### Target mean nearest-neighbour distance for TiNbAl6 (C2/m): search over biaxial strain in the (100) plane

For TiNbAl6 (C2/m), the biaxial strain in the (100) plane giving a mean nearest-neighbour distance of 2.6794 Å within 0.0070 Å is located by calculations with PBEsol in GPAW. Calculations are available only at the following settings: -3.6, -2.4, -1.2 and 0 %.

The search starts at 0 %, with a result of 2.6971 Å. It is known that stretching a crystal usually moves its atoms apart. As the value was too high, the search moved to -1.2 %, and the result was 2.6643 Å. The target of 2.6794 Å falls between the results for -1.2 % and 0 %, which are neighbouring settings. Both results miss it by more than the tolerance. The nearest is -1.2 %, which gives 2.6643 Å. On a straight line between the two, the target corresponds to roughly -0.6 %.